Target volume per atom for Zn3Ag3Sn2 (Pm): search over biaxial strain in the (010) plane

This search targets a volume per atom of 18.52 Å³, within 0.01 Å³, for Zn3Ag3Sn2 (Pm), varying the biaxial strain in the (010) plane. All runs use PBEsol in VASP 6.6.1. Runs can be performed at -0.5, 0, +0.5 and +1 %, and at no other setting.

A first calculation at 0 % gives 18.36 Å³. It is known that stretching a crystal usually gives it more volume. As the value was too low, the search moved to +0.5 %, and the result was 18.44 Å³.

From a straight line through the two latest runs, the target lies at about +1.00 %. The nearest setting available is +1 %. It gives 18.53 Å³. This is within the tolerance, and the search was stopped after three runs.